We ask at which biaxial strain in the (10-10) plane the volume per atom of Al3InO6 (R3) reaches 9.16 Å³, within 0.02 Å³. PET-MAD-S 1.6+D3(BJ) calculations in UPET 0.3.1 answer this. Calculations are available only at -1.5, -0.75, 0, +0.75 and +1.5 %.

The first run, at 0 %, gives 9.35 Å³.
So far the value is too high. The next setting is −0.75 %, chosen because stretching a crystal usually gives it more volume. It gives 9.26 Å³.
A linear estimate from the last two runs gives about −1.58 %. We run at −1.5 %, the closest setting, and obtain 9.16 Å³.
At −1.5 %, the result is 9.16 Å³. This is within the tolerance. The search needed three runs.